**Finding a crystal with a chosen band gap among crystals of two elements**

We want a crystal with a band gap of 5.19 eV, give or take 0.20 eV, from a set of 14 crystals of two elements. Each candidate gets its own LDA calculation in Elk. All structures had been relaxed with PBE+D3(BJ) before these calculations. Already known for all candidates is the mean atomic mass, listed below.

```
candidate,structure,mean atomic mass (u)
NiTe2,Pa-3,104.6
ZnO,wurtzite,40.7
ZnO,rock salt,40.7
InSe,zinc blende,96.9
SiC,P6_3/mmc,20.0
CaSe2,I4/mmm,66.0
MoSe2,P6_3/mmc,84.6
MgCl2,CdI2 type,31.7
CdCl2,R-3m,61.1
TiBr2,CdI2 type,69.2
GaBi,P4/nmm,139.4
MgCl2,Pmma,31.7
Ba3C,P6_3/mcm,106.0
ZnSe,wurtzite,72.2
```

In earlier results for crystals of two elements, the band gap was mostly smaller where the mean atomic mass was higher. This helps decide which candidate to try. The search opens with CaSe2, whose band gap is 0.00 eV. That is below the target. A crystal with a lower mean atomic mass should help, so MgCl2 (CdI2 type) (31.7 u) is next, giving 5.16 eV. With 5.16 eV, MgCl2 (CdI2 type) is close enough to 5.19 eV. The search took two runs.